Goal: a maximum zone-centre phonon frequency without LO shift of 743 cm⁻¹, to within 20 cm⁻¹. The candidates are 13 crystals that contain barium. MACE-MPA-0 calculations in MACE 0.3.16 are run for one at a time. Each candidate comes with a known mean atomic mass:

```
candidate	structure	mean atomic mass (u)
Ba2ZrPbO6	I4/m	66.9
BaSrFeBiSe6	F-43m	96.4
BaSr2Ti3O9	Cmmm	40.0
BaPdSe3	P6_3/mmc	96.1
Ba2HfSi2O8	P4bm	49.0
BaSrHfPbO6	Pmm2	70.7
BaGa2O4	Cc	48.7
Ba3HfSn2O9	Cmmm	64.8
BaAl2SnO6	R32	40.6
BaRu2PbO6	I-42m	64.3
BaNbAl2O6	R32	38.0
BaNbPO2	P4/mmm	58.6
Ba2NbFeO6	P4/mmm	51.9
```

A rule from earlier results applies to crystals that contain barium. Those with a higher mean atomic mass mostly have a lower maximum zone-centre phonon frequency without LO shift. So the mean atomic mass guides the choice. First up: BaRu2PbO6, with a maximum zone-centre phonon frequency without LO shift of 539 cm⁻¹. Below target, so the search turns to a lower mean atomic mass. BaGa2O4 has 48.7 u and gives 740 cm⁻¹. This is within the tolerance. It is the crystal we were looking for.